Target: a band gap of 2.90 eV for Sc4Ga3BN8 (Pm), within 0.01 eV. Variable: pressure. Method: HSE06 in VASP. Structures: relaxed first with PBE, a separate method. The set of possible settings is fixed. It consists of 0, 1.5, 3 and 6 GPa.

First run: 0 GPa, giving 2.83 eV.

The first run used a setting at one end of the range. Its result was too low. Only settings on one side remain. The next run uses 1.5 GPa and gives 2.90 eV. That meets the tolerance, and the search stops after two runs.